This study searches for the biaxial strain in the (110) plane that brings the volume per atom of KBiF6 (P4_2/mcm) to 17.645 Å³, to within 0.070 Å³, using PET-MAD-S 1.6 calculations in UPET 0.3.1. Runs can be performed at -3, -1.5, 0, +1.5 and +3 %, and at no settings in between.

At 0 %, the first calculation gives a value of 17.500 Å³. At this point the result is too low. It is known that stretching a crystal usually gives it more volume. This points the search toward +1.5 %, where the value is 17.827 Å³. Both neighbouring settings, 0 % and +1.5 %, miss the tolerance, although the target of 17.645 Å³ lies between their results. The search therefore reports 0 % as the closest, with 17.500 Å³. Interpolating linearly between the two results gives an estimate of about +0.7 %.